**A target formation energy among crystals that contain tantalum**

The task: find one of 11 crystals that contain tantalum whose formation energy is -0.40 eV/atom, within 0.04 eV/atom. We calculate candidates one by one with PET-MAD-S 1.6 in UPET. Earlier work gives us the mean nearest-neighbour distance for all candidates. The table collects them.

| candidate | structure | mean nearest-neighbour distance (Å) |
|---|---|---|
| TiTaSi4 | F222 | 2.53 |
| TaNbVN3 | P-6m2 | 2.16 |
| TaNb4N5 | I4/m | 2.16 |
| HfTa5C6 | P-3m1 | 2.24 |
| TaNbWC3 | Imm2 | 2.20 |
| Ta2VCN2 | Amm2 | 2.01 |
| Ti4TaC2N3 | R3m | 2.14 |
| TiTa3C4 | Pmmm | 2.20 |
| Zr2HfTaGe4 | Pmmm | 2.72 |
| TaPbS2 | P6_3/mmc | 2.59 |
| Ti3Ta3Al2C4 | P-3m1 | 2.26 |

Earlier data on crystals that contain tantalum show a trend. Those with a larger mean nearest-neighbour distance mostly also have a higher formation energy. We let this trend guide the search. The first candidate is Ti4TaC2N3. Its formation energy comes out as -1.52 eV/atom. The value falls short. We choose TaPbS2, whose mean nearest-neighbour distance of 2.59 Å is larger. The calculation yields -1.04 eV/atom. Too low. Zr2HfTaGe4 has a larger mean nearest-neighbour distance, 2.72 Å. Its result is -0.41 eV/atom. This is within the tolerance of the target, and the search stops after three runs.